Using PET-OMat-S in UPET, we search for the biaxial strain in the (0001) plane at which the mean nearest-neighbour distance of SiSn (R3m) lies within 0.0030 Å of 2.6213 Å. Only the settings -3, -2, -1 and 0 % are open to calculation, so the search proceeds over this list alone.

A first calculation at 0 % yields 2.6279 Å. So far the value is too high. Since stretching a crystal usually moves its atoms apart, the next setting should lie on the side that corrects this, and we therefore try -2 %, which gives 2.5941 Å.

Since the target falls between the values at -2 % and 0 %, we try -1 %, a setting in between, and obtain 2.6109 Å. The target of 2.6213 Å falls between the results for -1 % and 0 %, two neighbouring settings, and neither of these results lies within the tolerance. The nearer is 0 %, at 2.6279 Å. If the result changed linearly between the two settings, the target would be reached at about -0.4 %.